Among 14 crystals of two elements, one with a minimum direct gap of 3.699 eV, within 0.300 eV, is sought. Calculations use r2SCAN in VASP, one candidate per run. The table lists the formation energy of every candidate, taken from earlier calculations.

\begin{tabular}{lr}
\hline
candidate & formation energy (eV/atom) \\
\hline
Rb2O (rutile) & -1.032 \\
TeO2 (P4\_12\_12) & -1.126 \\
LiCl (zinc blende) & -2.055 \\
SiSn2 (Imm2) & 0.117 \\
Ca2Pb (Pnma) & -0.719 \\
Si2Sn3 (Cm) & 0.114 \\
Mg3As2 (P-3m1) & -0.766 \\
Li2O (antifluorite) & -2.044 \\
SiO2 (I-4m2) & -3.012 \\
Ge7C5 (R3) & 0.540 \\
Ta2O5 (C2/c) & -3.114 \\
CdS (R3m) & -0.797 \\
BP (wurtzite) & -0.480 \\
Sc2O3 (C2/m) & -3.810 \\
\hline
\end{tabular}

The choice is guided by earlier results for crystals of two elements: where the formation energy is higher, the minimum direct gap is mostly smaller.

The search starts with Ge7C5: minimum direct gap is 0.858 eV.

The result is below target. Next is Rb2O, with a lower formation energy of -1.032 eV/atom, giving 0.615 eV.

Rb2O shifted the value the wrong way. Formation energy does not account for everything here. To raise the value, SiO2 (formation energy -3.012 eV/atom, so lower) is tried: 6.578 eV.

The last two results, joined by a straight line, point to a formation energy of about -2.056 eV/atom. Next is LiCl (-2.055 eV/atom): 6.715 eV.

The rule of thumb fails for LiCl: its result is further from the target. Factors besides formation energy play a part. To bring the value down, TeO2 (formation energy -1.126 eV/atom, so higher) is tried: 3.486 eV.

The result lies within the tolerance, so the search stops at this crystal.